Using PBEsol in Quantum ESPRESSO 7.5, we look for the pressure at which ZnCO3 (R-3c) has a lattice parameter c of 14.30 Å, give or take 0.05 Å. In this workflow the setting can take the values 0, 5, 10, 15 and 20 GPa and nothing in between.

Our first setting is 0 GPa. The result is 14.90 Å. The current value is too high. Since pressure usually shortens the lattice parameters, the next setting has to lie on the side that corrects this, which is 10 GPa. It gives 14.29 Å. This meets the target: at 10 GPa the value is 14.29 Å. The search took two runs.